The question here concerns SiC (wurtzite): for what thickness of a hydrogen-capped film with (10-10) faces is its electron affinity equal to 2.117 eV, within 0.040 eV? I address it with r2SCAN, as implemented in VASP 6.6.1. Before these calculations, I relaxed the structures with a different method, PBEsol. Calculations are available only at the following settings: 5.3, 8, 10.7 and 13.3 Å.

The first run, at 5.3 Å, gives 1.435 eV. I began at one end of the range of settings, and the result there was too low. All remaining candidates lie on the opposite side, so the second run uses 10.7 Å. It gives 2.023 eV. Since the last change brought the value closer but not close enough, I went further, to 13.3 Å, where the result is 2.141 eV. At 13.3 Å the result, 2.141 eV, meets the target. The search is therefore complete after three runs.

I summarise the runs of this section in the table below, keeping the order in which they were done.

```
thickness (Å)	electron affinity (eV)
5.3	1.435
10.7	2.023
13.3	2.141
```